This section searches for the number of layers that gives ZnCd3Se4 (I-42m) a band gap of 0.800 eV, within 0.050 eV, using rVV10 in VASP 6.6.1. The crystal structures were relaxed beforehand with PBE+D3(BJ), a different method from the one used for these values. Runs are limited to 1, 2, 3 and 5 layers, and no other setting can be chosen.

The search begins with a run at 1 layer, which gives 1.851 eV. With the first result too high and the first setting already at the edge of the range, there is only one direction left to search. Running 3 layers next gives 1.003 eV. That step helped but did not reach the target. A run further on, at 5 layers, gives 0.779 eV. The result is within the tolerance, which ends the search.